The aim is to find the biaxial strain in the (0001) plane at which the minimum direct gap of MgCdTe2 (R3m) equals 1.24 eV, within a tolerance of 0.01 eV. The calculations use PBEsol in VASP. The set of settings at which calculations were possible is limited to -0.75, 0, +0.75 and +1.5 %.

Calculated at 0 %, the value is 1.28 eV.

As the value is too high and the direction of change is not yet known, a further calculation is performed at +1.5 %. It gives 1.14 eV.

On a linear estimate from the last two points, the target should be reached at roughly +0.43 %. At +0.75 %, the nearest setting available, the calculation gives 1.24 eV.

With this result inside the tolerance, the search is complete after three runs.